A crystal with a target mean nearest-neighbour distance among crystals of space group Pmm2 that contain oxygen

Which of 8 crystals of space group Pmm2 that contain oxygen has a mean nearest-neighbour distance of 1.94 Å, within 0.01 Å? I calculated the mean nearest-neighbour distance for one candidate at a time, using LAK in VASP.

The mean atomic mass of each candidate is already known and is listed below.

| candidate | mean atomic mass (u) |
|---|---|
| Mg2TiSnO6 | 31.12 |
| Na2TaNbO6 | 41.58 |
| SnPbBi2O6 | 83.99 |
| ZrHfPb2O6 | 78.01 |
| ZrHfSn2O6 | 60.31 |
| BaTi2PbO6 | 53.63 |
| KScHf2O6 | 53.70 |
| ZrHfGe2O6 | 51.10 |

Earlier results for crystals of space group Pmm2 that contain oxygen show that those with a higher mean atomic mass mostly have a larger mean nearest-neighbour distance. I used this to choose the candidates. For KScHf2O6, the first candidate, the result is 2.07 Å. Above the target. Mg2TiSnO6 has a lower mean atomic mass, 31.12 u, and gives 1.94 Å. This crystal is the one being sought, so the search ends after two runs.